The aim is to find, among 8 films with (11-20) faces that contain antimony, a crystal whose electron affinity is 3.90 eV to within 0.06 eV. Each candidate is calculated in turn with HSE06@PBE using GPAW. These calculations start from structures that had already been relaxed with LDA. For each candidate, the band gap is known from previous calculations and is shown below.

| candidate | crystal structure | film | band gap (eV) |
|---|---|---|---|
| BaCa2Sb2(11-20) | P-3m1 | 5.1 Å | 1.822 |
| GaBSbAs(11-20) | R3m | 7.6 Å | 1.145 |
| GaAlSb2(11-20) | R3m | 8.6 Å | 1.144 |
| AlGa2Sb3(11-20) | P3m1 | 8.6 Å | 1.127 |
| InAlSb2(11-20) | R3m | 11.1 Å | 1.028 |
| LiZnSb(11-20) | P6_3mc | 8.7 Å | 1.116 |
| Al2Ga2In2SbAs5(11-20) | – | 8 Å, Sb at the surface | 1.572 |
| Li3Sb(11-20) | P6_3/mmc | 4.6 Å | 1.360 |

For films with (11-20) faces that contain antimony, earlier results show that the electron affinity is mostly smaller where the band gap is larger, so the search follows that trend. First up is BaCa2Sb2(11-20), with a result of 2.13 eV. That is too low, so the next candidate should have a band gap that is smaller: GaBSbAs(11-20), with 1.145 eV. It gives 3.95 eV. This crystal fits the requirement, so no further candidates need to be checked.